Si5GeN8 (Pm): finding the biaxial strain in the (001) plane that gives the wanted minimum direct gap

This entry records a search over biaxial strain in the (001) plane for Si5GeN8 (Pm). The target is a minimum direct gap of 4.222 eV, within 0.010 eV, and each run is a PBEsol calculation in VASP. The available runs cover -1.6, -0.8, 0, +0.8 and +1.6 % and nothing in between.

My first calculation is at 0 %. It gives 4.148 eV. That is too low, and one run does not tell me which way to go, so I try +0.8 % next. It gives 4.061 eV. From a straight line through the last two runs I expect the target near -0.68 %, so I go to -0.8 %, the closest available. The result is 4.202 eV. Since the last step fell short, I continue to -1.6 % and get 4.226 eV. This lies close enough to the target of 4.222 eV, and I stopped after four runs.